Goal: find the share of Si replaced by Ge at which the formation energy of NiPdIr2Si4 (Pm) equals -0.4727 eV/atom to within 0.0090 eV/atom. Method: PBEsol calculations in VASP 6.6.1. Only the following settings can be used in a run: 0, 25, 50, 75 and 100 %.

Run 1 is at 100 % and gives -0.3998 eV/atom. The result of the first run, made at the edge of the range of settings, was above the target. This leaves settings on one side only. Of these, 50 % is run next, with the result -0.4990 eV/atom. The linear estimate from the last two runs is about 63 %. At 75 %, the nearest available setting, the result is -0.4759 eV/atom. No further runs are needed, because this value is within the tolerance. In total, the search took three runs.